Finding the biaxial strain in its plane that gives W3Se2S4 (single layer) the wanted minimum direct gap

The question is simple to state: what biaxial strain in its plane gives W3Se2S4 (single layer) a minimum direct gap of 1.662 eV, to within 0.030 eV? Calculations with PW91 in VASP 6.6.1 provide the answer. For the structures themselves I relied on a prior relaxation with PBEsol. I can only run the calculation at the following settings: 0, +1.5, +3 and +4.5 %.

I start with a run at 0 % and obtain 1.881 eV.

My first run used a setting at the end of the range, and its value came out too high. Only settings on one side remain, so I try +3 % next, which gives 1.498 eV.

From the last two runs, a straight line suggests about +1.7 %. I take +1.5 %, the nearest available setting, which gives 1.679 eV.

That is close enough to the target of 1.662 eV, and I stop after three runs.